For Ga6In2Te3Se5 (P3m1), the aim was to find the pressure at which the lattice parameter a reaches 3.94 Å, to within 0.01 Å. The calculations were made with SevenNet-l3i5+D3(BJ) in SevenNet 0.13.0. Please keep in mind that the runs are restricted to 0, 0.5, 1 and 2 GPa.

At 0 GPa, the first calculation gave 3.97 Å. It is known that pressure usually shortens the lattice parameters. As the value was too high, the next run used 1 GPa, and the result was 3.94 Å. With this result the target is met within the tolerance, after two runs.